## Search for a given band gap among crystals that contain bromine

The question addressed here is which of 11 crystals that contain bromine has a band gap of 2.139 eV, within 0.100 eV. The band gap is calculated for one candidate at a time with rev-vdW-DF2 in Quantum ESPRESSO. The volumes per atom of the candidates are known from previous calculations and are given below.

```
candidate,volume per atom (Å³)
PbBr2 (Cmce),36.2
Cd3SnBr8 (P-6m2),32.3
SnPbBr4 (C2/m),35.0
BaIBr (P3m1),45.7
CdPb2Br6 (P3m1),33.1
PbBr2 (CdI2 type),35.5
GaCBr (P-3m1),17.2
PdBrCl (R-3m),22.4
WBiBr (P-6m2),23.4
Ga2SbBr (P-6m2),30.0
PbBr2 (R-3m),35.8
```

The choice of candidates rests on earlier findings for crystals that contain bromine, according to which their volumes per atom and band gaps mostly increase together.

1. For BaIBr, the first candidate, the band gap is found to be 3.790 eV.
2. As the result is too high, PbBr2 (R-3m) is chosen next, its volume per atom of 35.8 Å³ being smaller. It produces 2.455 eV.
3. A straight line through the last two results places the target at a volume per atom of about 33.5 Å³. Among the remaining candidates, CdPb2Br6 comes nearest, with 33.1 Å³, and gives 2.202 eV.

The value lies within the tolerance of the target, and the crystal sought has been identified after three runs.